The search covers 10 crystals that contain titanium, looking for a Young's modulus of 147 GPa give or take 10 GPa. Each candidate is calculated in turn, with PET-OMAD-S in UPET 0.3.1. The mean nearest-neighbour distance of every candidate is already known from earlier calculations. The values are these.

| candidate | structure | mean nearest-neighbour distance (Å) |
|---|---|---|
| Ti2Fe | I4/mcm | 2.49 |
| HfTiC2 | P4/nmm | 2.16 |
| ZrTiN | Cmmm | 2.13 |
| TiSnAs2Te2 | Imm2 | 2.79 |
| Ti4AlGaC2 | P-3m1 | 2.28 |
| ZrTiN | Pmn2_1 | 2.14 |
| TiSO | P2_13 | 2.11 |
| Ti2TaNbSi4 | Pmmm | 2.56 |
| ZrTi7Si8 | Pmmm | 2.63 |
| Ti2Ta4WC7 | Cm | 2.16 |

Among crystals that contain titanium, a larger mean nearest-neighbour distance has mostly gone with a lower Young's modulus in earlier results. The search uses this as a guide, within crystals that contain titanium.

First candidate: HfTiC2. It gives 406 GPa. Above the target, so the search moves to a larger mean nearest-neighbour distance. ZrTi7Si8, with 2.63 Å, gives 127 GPa. Linear estimate from the last two results: a mean nearest-neighbour distance of about 2.60 Å. The closest remaining candidate is Ti2TaNbSi4, at 2.56 Å. It gives 156 GPa. This is the crystal that was looked for, so the search ends here.